Debye temperature among crystals of space group P2_1/c

Among 8 crystals of space group P2_1/c, the target is a Debye temperature of 468.89 K to within 20.00 K. Calculations use SevenNet-l3i5 in SevenNet and treat one candidate at a time.

Values of volume per atom from earlier calculations are available for all candidates and are shown in the following table.

| candidate | volume per atom (Å³) |
|---|---|
| CoAuSe4 | 19.837 |
| PdPtTe4 | 25.139 |
| CoAgP4 | 15.664 |
| NbAlO4 | 9.661 |
| NiPtAs4 | 17.430 |
| ZrO2 | 12.236 |
| RbCOF3 | 16.702 |
| Ba2As2O5 | 18.697 |

Among crystals of space group P2_1/c, a larger volume per atom has mostly gone with a lower Debye temperature in earlier results, and the search uses this as a guide.

The search begins with PdPtTe4, which gives 146.14 K. Below target, so the search moves to NiPtAs4, with a smaller volume per atom (17.430 Å³), and obtains 287.07 K. Since the value is below the target, the next candidate has a smaller volume per atom: ZrO2 at 12.236 Å³, giving 546.49 K. Above target, so the search moves to CoAgP4, with a larger volume per atom (15.664 Å³), and obtains 327.74 K. After four runs, the search ends without a match. The results and the guiding rule place the required volume per atom between 12.236 Å³ and 15.664 Å³, but no untried candidate falls in that interval. The nearest value came from ZrO2, with 546.49 K.